At what pressure is the lattice parameter c of ZrMn4Al8 (I4/mmm) equal to 4.812 Å, within 0.004 Å? vdW-DF-cx calculations in SIESTA give the answer. Calculations can be done at 0, 2, 4, 6 and 8 GPa and at no other setting.

The search starts at 8 GPa, with a result of 4.795 Å. The value so far is too low. Since pressure usually shortens the lattice parameters, the next setting is 4 GPa. It gives 4.831 Å.

A straight line through the two latest runs points to about 6.1 GPa. The run at 6 GPa, closest to it, gives 4.813 Å. This meets the target of 4.812 Å within the tolerance, and the search ends after three runs.